Using PBEsol in GPAW, we look for the strain along [110] under uniaxial stress at which the density of NbMo (CsCl type) comes to 9.712 g/cm³, with a tolerance of 0.005 g/cm³. The calculations are possible at -3, -2, -1 and 0 % and at no other setting.

The first run, at 0 %, gives 9.643 g/cm³. So far the result is too low. We know that stretching a crystal usually lowers its density. This points to -1 %, which yields 9.672 g/cm³. A linear estimate from the last two points puts the target at about -2.4 %. The closest setting available is -2 %, and it yields 9.699 g/cm³. The last step goes in the right direction but not far enough, so we move on to -3 %. This gives 9.723 g/cm³. The search ends here without a setting that works. Between -3 % and -2 % the result crosses 9.712 g/cm³, but both values fall outside the tolerance. Of the two, -3 % comes closest with 9.723 g/cm³. A straight line between them hits the target at roughly -2.5 %.